At which share of Te replaced by S does the mean nearest-neighbour distance of Zn4Te3Se (R3m) reach 2.526 Å, to within 0.010 Å? Calculations with PET-MAD-S 1.6 in UPET answer the question. The available runs cover 0, 16.7, 50, 83.3 and 100 % and nothing in between.

The first run, at 83.3 %, gives 2.370 Å. The result lies below the target, and one run cannot tell whether to raise or lower the setting. A second run at 16.7 % probes this and gives 2.499 Å. Treating the change between the last two runs as linear, we expect the target near 3 %. The run at 0 %, the nearest available, gives 2.572 Å. None of the settings works. The target of 2.526 Å lies between the values from 0 % and 16.7 %, adjacent settings that both fall outside the tolerance. Of these, 16.7 % is closer, with 2.499 Å. Interpolating linearly, the target corresponds to about 11 %.